The goal is the strain along [11-20] under uniaxial stress at which Al2AsP (P3m1) has a band gap of 1.23 eV, to within 0.01 eV. Runs use PBE in ABINIT. Structure relaxation was done earlier, with LDA. Settings available for runs: 0, +0.5, +1 and +1.5 %. Intermediate values are not covered.

At 0 %, the calculation gives 1.29 eV.

+1 % is tried next and gives 1.23 eV. It was the only direction left, because the first run used an extreme setting and its value was too high.

That is close enough to the target of 1.23 eV, and no further runs are needed.